The question here is at which pressure the band gap of In2Ge2O7 (C2/m) reaches 2.073 eV, within 0.030 eV. It is answered with PBE calculations in VASP. Calculations for this entry are available only at 0, 2.5, 5, 7.5 and 10 GPa.

The search begins at 0 GPa, where the result is 1.764 eV. The opening run sat at the end of the available range and fell short of the target. Only one direction is left to try, so 5 GPa follows, with a result of 2.056 eV. The value is close enough to the target of 2.073 eV, which ends the search after two runs.